## The biaxial strain in the (001) plane at which V2MnCrO8 (C2/m) reaches a target strain normal to the plane

This section records a search for the biaxial strain in the (001) plane that brings the strain normal to the plane of V2MnCrO8 (C2/m) to -0.543 %, with a tolerance of 0.060 %. All runs use LDA in VASP. Calculations are available only at the following settings: -1, -0.5, +0.5 and +1 %.

The search begins at -1 %, which gives 0.839 %. As the result to date is too high, and because a crystal that is stretched in a plane usually gets thinner across it, the search moves to +0.5 %. This gives -0.541 %. The result agrees with the target of -0.543 % within the tolerance, so the search stops here.